### Locating a prescribed longitudinal speed of sound within a set of crystals that contain silicon

The search covers 8 crystals that contain silicon. The target is a longitudinal speed of sound of 9.30 km/s with a tolerance of 0.10 km/s, and each candidate is calculated singly with PET-OMat-S in UPET. The mean atomic mass is already known for every candidate. The table below lists it.

```
candidate      structure  mean atomic mass (u)
Si5C3              P-43m                    22
CoPtSi2           Pmc2_1                    78
Si3SnC4            P-43m                    31
LaCo2Si             R-3m                    71
Si9Ge2Sn              Cm                    43
HfMn3Fe3Si5Ge         P1                    56
TiNbCoSi2          I-4m2                    51
ZrHfMo2Si2        Pmc2_1                    86
```

Earlier work on crystals that contain silicon links the mean atomic mass to the longitudinal speed of sound inversely. Where the mean atomic mass is higher, the longitudinal speed of sound mostly falls. This guides the selection. The search starts with TiNbCoSi2, which gives 6.69 km/s. Since the result is too low, a candidate with a lower mean atomic mass is chosen. Si5C3 has a mean atomic mass of 22 u and gives 10.57 km/s. A linear estimate from the last two results places the target near a mean atomic mass of 31 u. The closest remaining candidate is Si3SnC4, at 31 u. Its result is 9.26 km/s. This crystal meets the target of 9.30 km/s within the tolerance. Three runs were needed in total.